Which biaxial strain in the (0001) plane gives Ti2AlC (P6_3/mmc) an in-plane stress of −3.06 GPa, to within 0.50 GPa? We find out by calculating with PBEsol in VASP. The settings we can actually compute are -1.5, -0.75, +0.75 and +1.5 %, and that is the full list.

We start at −1.5 % and get −5.58 GPa. Right now we are too low. Here the physics helps: more stretching needs more tensile stress. That points us to +0.75 %, which gives 2.58 GPa. We take a linear estimate through the last two runs: about −0.81 %. The nearest available setting, −0.75 %, gives −2.72 GPa. That falls inside the tolerance around the target, and we are done after three runs.